The question addressed is at which biaxial strain in the (0001) plane the density of LiScS2 (R-3m) comes to 2.84 g/cm³, within 0.01 g/cm³. It is answered with PBEsol calculations in Quantum ESPRESSO 7.5. Calculations can be carried out at -3, -2, -1 and 0 % and at no other settings.

The first run, at 0 %, gives 2.79 g/cm³. The value obtained so far is too low. Since stretching a crystal usually lowers its density, −1 % was run next, and 2.83 g/cm³ was obtained. The target of 2.84 g/cm³ is met at −1 %, with 2.83 g/cm³, after two runs.